To settle which share of Ga replaced by In yields a lattice parameter a of 7.0701 Å for AlGa5P6 (Pm), within 0.0200 Å, a series of PBE calculations was run in VASP. Because runs can only be performed at 0, 40, 60, 80 and 100 %, the question comes down to choosing among these settings.

Starting at 40 %, the calculation returns 6.9296 Å. The result lies below the target. To find out which way to go, a second run is made at 80 %, and it gives 7.1128 Å. The target lies between the results at 40 % and 80 %, so the next run is made at 60 %, which falls between the two. It gives 7.0302 Å. In the end no setting hits the mark. The neighbouring settings 60 % and 80 % give results that bracket the target of 7.0701 Å, yet neither falls within the tolerance. The closer of the two is 60 %, at 7.0302 Å, and a straight line between the two results would reach the target at roughly 70 %.